# Finding the share of Hg replaced by Mg that gives HgTe (zinc blende) its wanted entropy at 298 K

At which share of Hg replaced by Mg does the entropy at 298 K of HgTe (zinc blende) reach 46.11 J/(K·mol of atoms), within 0.70 J/(K·mol of atoms)? Calculations with PBEsol in VASP 6.6.1 answer this. Only the settings 0, 25, 50, 75 and 100 % are available for a run, and the search stays within them.

At 100 %, the first calculation yields 38.81 J/(K·mol of atoms).

The search starts at the end of the available range, but the value there is too low. As a result, every remaining candidate lies on one side, and 75 % comes next. It yields 42.50 J/(K·mol of atoms).

From a straight line through the last two points, the target lies at about 51 %. The nearest setting, 50 %, gives 46.17 J/(K·mol of atoms).

This meets the target of 46.11 J/(K·mol of atoms) within the tolerance, after three runs in total.

The next table sums up the runs in the order in which the text describes them.

```
share replaced (%),entropy at 298 K (J/(K·mol of atoms))
100,38.81
75,42.50
50,46.17
```